Biaxial strain in the (110) plane needed for a chosen mean nearest-neighbour distance in GaN (rock salt)

This search uses LDA in VASP to find out at which biaxial strain in the (110) plane the mean nearest-neighbour distance of GaN (rock salt) comes to 2.061 Å, within 0.002 Å. For this, the options are -1.5, -0.75, 0, +0.75 and +1.5 %, with nothing outside that list.

We start at 0 %, which gives 2.093 Å. −1.5 % comes next, because the value is too high and stretching a crystal usually moves its atoms apart. This run gives 2.062 Å. Close enough to 2.061 Å, so no further runs are needed.